The aim is to find a crystal among 12 crystals that contain sulfur whose density is 3.23 g/cm³, accurate to 0.20 g/cm³. Candidates are run one at a time with MACE-MPA-0 in MACE. We already have the mean atomic mass for all the candidates. It is given in the table below.

| candidate | structure | mean atomic mass (u) |
|---|---|---|
| LiAgSO4 | P6_3 | 30 |
| NdS | rock salt | 88 |
| Mg2SeS | R3m | 40 |
| Al2CuAgS4 | I-4 | 44 |
| Cd5HgS6 | P3m1 | 80 |
| Y4S5O | P2_12_12 | 53 |
| Zr3HfS8 | Pmmm | 59 |
| NaLi2S3 | Amm2 | 22 |
| Ag3SeS2 | P4/mmm | 78 |
| Co3Sn2S2 | R-3m | 68 |
| CoNiSeS | P3m1 | 57 |
| GaInTeS | Pm | 86 |

The choice is guided by earlier results for crystals that contain sulfur, in which candidates with a higher mean atomic mass mostly have a higher density.

1. We start with Zr3HfS8, which gives 4.81 g/cm³.
2. Too high, then, so we look for a lower mean atomic mass and pick Mg2SeS (40 u). The result is 2.63 g/cm³.
3. The linear estimate from the last two results is a mean atomic mass of about 45 u. The closest remaining candidate is Al2CuAgS4, at 44 u, which gives 3.63 g/cm³.

Outcome: no match. The mean atomic mass being sought should lie between 40 u and 44 u, judging by the results and the rule behind the search, yet no untried candidate has a mean atomic mass in that interval. The best we managed was 3.63 g/cm³, for Al2CuAgS4.